## Locating a target transverse speed of sound within crystals of four elements

Objective: identify which of 9 crystals of four elements has a transverse speed of sound of 3.5 km/s, within 0.1 km/s. The transverse speed of sound is calculated for one candidate at a time with PET-MAD-S 1.6+D3(BJ) in UPET. The volume per atom of each candidate, known from earlier calculations, is listed below.

```
candidate,structure,volume per atom (Å³)
LiBiTeO6,Imma,15.454
Li2LaBiS4,C2/m,21.727
MgCdHgTe3,C222,34.100
GaInAg2S4,I-4,22.633
ZrTiPt2Si2,Pmn2_1,15.360
Li2NbAgS4,P-42m,26.797
Al4GaInN6,P1,11.229
Sc2In2Sb3F3,C2,24.893
Cd2Hg2SeS3,Pmm2,26.178
```

Selection rule, valid for crystals of four elements: a larger volume per atom mostly indicates a lower transverse speed of sound, according to earlier results.

Run 1, Sc2In2Sb3F3: 1.4 km/s. To raise the result, Al4GaInN6 is chosen, whose volume per atom is smaller (11.229 Å³). Its value is 4.9 km/s. From a linear estimate, the target corresponds to a volume per atom near 16.695 Å³. LiBiTeO6, with 15.454 Å³, is the nearest remaining choice and gives 3.5 km/s. The search is complete: the crystal sought has been identified after three runs.